Which of the point defects in crystals that contain gallium reaches a given substitution energy

To find a crystal with a substitution energy of 2.1 eV, within 0.1 eV, candidates from a set of 8 point defects in crystals that contain gallium are calculated one by one. The calculations use PBEsol in Quantum ESPRESSO 7.5.

Earlier calculations give the change in volume per atom for every candidate, as shown in the following table.

```json
[
  {"candidate": "Li5GaTeN2", "crystal structure": "P4/mmm", "defect": "Cl-doped, cell of 36 atoms", "change in volume (%)": -1.4},
  {"candidate": "AlGa2InO6", "crystal structure": "R3", "defect": "Sn-doped, cell of 40 atoms", "change in volume (%)": 1.0},
  {"candidate": "Sc2GaN3", "crystal structure": "I4/mmm", "defect": "Cd-doped, cell of 30 atoms", "change in volume (%)": 2.1},
  {"candidate": "YGa2InN4", "crystal structure": "I-4", "defect": "Hf-doped, cell of 32 atoms", "change in volume (%)": -0.2},
  {"candidate": "GaInN2", "crystal structure": "P3m1", "defect": "O-doped, +1% biaxial strain in the (0001) plane, cell of 36 atoms", "change in volume (%)": 0.5},
  {"candidate": "AlGaIn2O6", "crystal structure": "P-6m2", "defect": "Cd-doped, cell of 30 atoms", "change in volume (%)": 0.6},
  {"candidate": "Ga2InN3", "crystal structure": "P6_3mc", "defect": "Mg-doped, cell of 36 atoms", "change in volume (%)": 0.5},
  {"candidate": "Ga4AsP3", "crystal structure": "P-43m", "defect": "Sb-doped, cell of 32 atoms", "change in volume (%)": 1.5}
]
```

Within point defects in crystals that contain gallium, previous results show a link between the two properties: a larger change in volume per atom mostly means a higher substitution energy. The next candidate is chosen with this in mind. First, Sb-doped Ga4AsP3 is calculated. Its substitution energy is 0.8 eV. The last result is too low, so a crystal with a larger change in volume per atom is next: Cd-doped Sc2GaN3, whose change in volume per atom is 2.1 %. It gives 2.1 eV. With this result the search is complete. It took two runs in total.